**Finding a target maximum zone-centre phonon frequency without LO shift among crystals that contain hafnium**

The task is to find which of 13 crystals that contain hafnium has a maximum zone-centre phonon frequency without LO shift of 422 cm⁻¹, within 20 cm⁻¹. We calculate the maximum zone-centre phonon frequency without LO shift for one candidate at a time with PBEsol in the unnamed plane-wave code.

For each candidate, the mean nearest-neighbour distance is known from previous calculations:

```
candidate	structure	mean nearest-neighbour distance (Å)
ZrHf2Pb3O9	P4/mmm	2.232
Hf2CO	P-3m1	2.260
Ce3HfO8	C2/m	2.246
HfNbGe2	P4/mmm	2.639
HfSnS4	P2_1/m	2.561
HfPbO3	R3m	2.107
Zr5HfN6	P2/m	2.258
ZrHfPb2O6	Pmm2	2.130
HfNbC2	P4/mmm	2.258
HfNbC2	R-3m	2.250
ZrHfSiB	P4/mmm	2.542
Hf2Sb2O7	Fd-3m	2.127
HfTaAlC	P-6m2	2.375
```

We can use a trend from earlier results here. For crystals that contain hafnium, those with a larger mean nearest-neighbour distance mostly have a lower maximum zone-centre phonon frequency without LO shift.

1. The search begins with HfNbC2 (R-3m). Its maximum zone-centre phonon frequency without LO shift is 698 cm⁻¹.
2. Since the result is too high, the next candidate should have a larger mean nearest-neighbour distance. We take HfSnS4 (2.561 Å) and get 331 cm⁻¹.
3. Fitting a straight line to the last two results gives a mean nearest-neighbour distance of about 2.484 Å. The best match left is ZrHfSiB (2.542 Å), which comes out at 451 cm⁻¹.

The search stops here with no hit. Judging from the results and the selection rule, the mean nearest-neighbour distance of the wanted crystal should lie between 2.542 Å and 2.561 Å, and no candidate left on the list has a mean nearest-neighbour distance in that window. For reference, the nearest value came from ZrHfSiB: 451 cm⁻¹.